The question here is which of the 10 crystals that contain tantalum comes to a minimum direct gap of 0.688 eV, to within 0.100 eV. Calculations are done one candidate at a time, with LDA in Quantum ESPRESSO. Previous calculations supply the mean nearest-neighbour distance of each candidate, shown in the table that follows.

```
candidate        structure  mean nearest-neighbour distance (Å)
YTaSe4                P2/c                                2.548
YScTa2O8                P2                                1.951
Na3TaSb2O9           P-3m1                                2.102
TaAgO3               Fd-3m                                2.086
Li7TaSe6                R3                                2.470
K2Li8TaNbO10            P1                                1.953
TaCoSn        half-Heusler                                2.529
BaNaZrTaO6           F-43m                                2.154
NaTaSO2             P4/mmm                                2.209
TaBiC2                 R3m                                2.099
```

For crystals that contain tantalum, earlier results link a larger mean nearest-neighbour distance to a smaller minimum direct gap in most cases, so candidates were chosen with this in mind. Starting with BaNaZrTaO6, the calculated minimum direct gap is 2.722 eV. The value is above the target, so TaCoSn is chosen for its larger mean nearest-neighbour distance of 2.529 Å. Its result is 1.494 eV. Too high. Moving to a larger mean nearest-neighbour distance, the search takes YTaSe4, at 2.548 Å, which returns 0.631 eV. This crystal is therefore the one sought, and the search ends here.